# Dependence of the band gap of LaSb5O12 (R-3m) on biaxial strain in the (0001) plane

The biaxial strain in the (0001) plane at which the band gap of LaSb5O12 (R-3m) reaches 3.240 eV, within 0.020 eV, is sought by calculations with PBEsol in FLEUR. No settings other than -2.4, -1.2, 0, +1.2 and +2.4 % can be used for runs.

At +2.4 %, a value of 2.977 eV is obtained in the first run.

+1.2 % was chosen next and gave 3.085 eV. It was selected because the first run, made at an extreme setting, gave a value that was too low, which leaves only the settings on one side.

A linear estimate from the last two runs places the target at about -0.5 %. The run is made at 0 %, the nearest available setting, and gives 3.174 eV.

A straight-line estimate through the last two points gives about -0.9 %. The nearest available setting is -1.2 %, and it yields 3.242 eV.

With this, 3.240 eV is reached within the tolerance, and no further setting is tried.